At which share of Sc replaced by Al does the volume per atom of ScN (rock salt) reach 9.13 Å³, within 0.20 Å³? We answer this with r2SCAN calculations in the unnamed plane-wave code. Runs are restricted to 0, 25, 50, 75 and 100 %, and no other settings can be requested.

At 25 %, the calculation gives 10.73 Å³. The result lies above the target. To find the direction, a second run at 75 % follows, giving 9.18 Å³. This meets the target of 9.13 Å³ within tolerance, and the search ends after two runs in total.